### Search over biaxial strain in the (0001) plane for a target band gap of MoS2 (P6_3/mmc)

The target was a band gap of 0.515 eV, within 0.020 eV, for MoS2 (P6_3/mmc), to be reached by choosing the biaxial strain in the (0001) plane. The calculations were done with PBE+D3(BJ) in VASP. No runs were possible at settings other than -1.5, 0, +1.5 and +3 %.

The search began at 0 %, which gave 0.780 eV. The value was above the target. With only one run the direction was unknown, so a second run followed at +1.5 %, giving 0.748 eV.

This moved toward the target without reaching it, so the search continued in the same direction to +3 %, which gave 0.511 eV. That value was close enough to 0.515 eV, and the search stopped there, having taken three runs. Exactly 0.515 eV would have been reached at about +2.97 %, interpolating between the runs.